Our target is a band gap of 0.9 eV, with a tolerance of 0.1 eV, somewhere among 11 crystals that contain scandium. We calculate the candidates one by one with PBEsol in FLEUR MaX-R8.1. The geometries used here come from an earlier relaxation with PBE. Each candidate's mean atomic mass is known in advance. The values are:

```
candidate  structure  mean atomic mass (u)
Sc3InN4         Fmmm                  38.2
YSc2InN4      I4/mmm                  43.7
LuScS2        P4/mmm                  71.0
Y3ScCu4        Im-3m                  70.7
ScGaCu2O4      P-31m                  38.2
ScSb       rock salt                  83.4
Sc3GaN4        P-6m2                  32.6
ScAlBi2          R3m                 122.5
LuScN2        P4/mmm                  62.0
ScAl       CsCl type                  36.0
ScCuS2          P3m1                  43.2
```

In earlier results for crystals that contain scandium, the band gap has mostly been smaller where the mean atomic mass is higher, so the mean atomic mass serves as a guide for picking candidates.

For the first candidate, Y3ScCu4, the calculation gives 0.0 eV. The result is below the target. We move to a crystal with a lower mean atomic mass, Sc3GaN4 at 32.6 u, and obtain 1.2 eV. From a straight line through the last two points, the target should lie near a mean atomic mass of 42.1 u. Among the remaining candidates, ScCuS2 (43.2 u) is closest, and it yields 0.8 eV. This crystal therefore meets the target of 0.9 eV, and the search is complete after three runs.